# Tuning the formation energy of Ti3VO8 (Cm) by varying the share of Ti replaced by Hf

Runs with r2SCAN in VASP were used to locate the share of Ti replaced by Hf at which the formation energy of Ti3VO8 (Cm) equals -3.5331 eV/atom to within 0.0200 eV/atom. The set of possible settings is fixed: 0, 33.3, 66.7 and 100 %.

The first run, at 0 %, gives -3.1882 eV/atom. The opening run was at the limit of the settings and gave too high a value. All other settings are therefore on the same side, and 33.3 % came next. It returned -3.2936 eV/atom. The last step helped but did not go far enough. At 66.7 %, further in the same direction, the result is -3.4003 eV/atom. The change was in the right direction but fell short, so I continued to 100 %, which gives -3.5364 eV/atom. That meets the target within the tolerance, and the search ends there.